### Finding the pressure that gives Te (C2/m) a chosen lattice parameter a

This part searches for a value of the pressure that brings the lattice parameter a of Te (C2/m) to 7.4996 Å. Results within 0.0090 Å count as a match. The method is PBEsol, and the program is VASP. The calculations can only be done at 0, 0.5, 1 and 2 GPa.

At 1 GPa, the first run gives 7.4794 Å.

So far the result is too low. Since pressure usually shortens the lattice parameters, the next setting should be 0.5 GPa. The run with 0.5 GPa gives 7.5008 Å. The target of 7.4996 Å is met within the tolerance. The search took two runs.